### Adjusting the strain along [0001] under uniaxial stress to set the volume per atom of ScAlN2 (R3m)

Using PBEsol in VASP, we look for the strain along [0001] under uniaxial stress that gives ScAlN2 (R3m) a volume per atom of 12.42 Å³, within 0.01 Å³. We are restricted to the settings 0, +1, +2 and +3 %, since these are the only ones for which calculations can be run.

We begin at 0 % and obtain 12.35 Å³.

It helps here to recall that stretching a crystal usually gives it more volume. The value obtained so far is too low, so the next run uses +1 %, on the side this indicates, and yields 12.42 Å³.

That is within the tolerance, and the search stops here.